**RbHO (Cmcm): finding the biaxial strain in the (001) plane that gives a target band gap**

The aim is to find the biaxial strain in the (001) plane at which the band gap of RbHO (Cmcm) reaches 2.88 eV, within 0.01 eV. Calculations with PBE in VASP are used to answer this. Runs can be performed at -2, -1, 0, +1 and +2 %, and at no settings in between.

At +1 %, the first calculation gives a value of 2.82 eV.

To learn which way the value moves, a second run is made at -1 %, since the result so far is too low. This run gives 2.93 eV.

A linear estimate from the last two results places the target near -0.1 %, so the next run is at 0 %, the closest available setting. It yields 2.88 eV.

The value of 2.88 eV at 0 % satisfies the target of 2.88 eV, and the search is complete after three runs.